## Which share of As replaced by N gives Ga3In2As5 (C2) the wanted lattice parameter b

Question: at which share of As replaced by N does the lattice parameter b of Ga3In2As5 (C2) reach 5.179 Å, within 0.060 Å? Calculations with PBEsol in Quantum ESPRESSO 7.5 answer it. Runs are available only at 0, 40, 60, 80 and 100 %.

The first run is at 40 %. It gives 5.439 Å.

Too high. A second run at 0 % shows which way to go. It gives 5.838 Å.

By a straight line through the last two results, the target lies near 66 %. So the next run is at 60 %. It gives 5.193 Å.

This meets the target of 5.179 Å. No further runs.